**Finding a target shear modulus among crystals of space group I4mm**

The aim was to find, among 13 crystals of space group I4mm, one whose shear modulus is 81.38 GPa to within 4.00 GPa. I used PET-OMat-S in UPET 0.3.1 and calculated one candidate at a time. Earlier calculations give the mean nearest-neighbour distance of all candidates, as listed below.

| candidate | mean nearest-neighbour distance (Å) |
|---|---|
| Fe2NiRu2 | 2.560 |
| Al3NiRu | 2.531 |
| ZrHfZn6 | 2.765 |
| Ce2GaSb4As | 3.160 |
| AlIn3Co2Ni2 | 2.625 |
| ZrHfGa6 | 2.813 |
| Ni6SiS2 | 2.280 |
| Ti2Ta2VN5 | 2.109 |
| AlCuAg | 2.616 |
| NbW2Si3Ge3 | 2.671 |
| SrPtSi3 | 2.606 |
| Li4ZrTi3 | 2.861 |
| Co3Ni2W2 | 2.512 |

For crystals of space group I4mm, earlier results indicate that a larger mean nearest-neighbour distance mostly goes with a smaller value of shear modulus, and I chose the candidates with this in mind.

A first run for ZrHfGa6 gives 51.32 GPa. Too low, so I looked for a smaller mean nearest-neighbour distance and took SrPtSi3 (2.606 Å). The result is 49.00 GPa. Against the rule of thumb, SrPtSi3 took the result further from the target. The mean nearest-neighbour distance alone does not decide the outcome, and the search goes on. Since the result is too low, the next candidate has a smaller mean nearest-neighbour distance. I chose Co3Ni2W2 (2.512 Å), which gives 80.27 GPa. I therefore take this crystal as the answer to the search, after three runs in total.